Sought: a crystal among 9 crystals that contain cadmium whose elastic constant C12 is 93.31 GPa, within 2.00 GPa. The elastic constant C12 is obtained with PET-OMat-S in UPET, for one candidate at a time. For each candidate, the volume per atom had already been calculated. These values are collected in the table below.

| candidate | volume per atom (Å³) |
|---|---|
| TaCd3 (Cu3Au type) | 19.915 |
| CdZnS2 (P3m1) | 23.107 |
| MgCdCu2O4 (P3m1) | 12.992 |
| MnCdTeSe (P3m1) | 24.390 |
| Cd5TeSe2S2 (R3m) | 29.566 |
| CdCuAgSiSe4 (I-4) | 24.664 |
| MgZn3CdTe5 (R3m) | 31.870 |
| Cd3Hg2SeS4 (R3m) | 27.210 |
| ZnCd4Te4Se (R3m) | 33.647 |

The choice was guided by earlier results for crystals that contain cadmium, in which the elastic constant C12 is mostly lower where the volume per atom is larger. First, MgZn3CdTe5 is calculated, giving an elastic constant C12 of 29.07 GPa. A crystal with a smaller volume per atom is required, as the last value is too low. MgCdCu2O4, whose volume per atom is 12.992 Å³, yields 92.10 GPa. The target 93.31 GPa is thereby met, so this crystal was taken as the one looked for.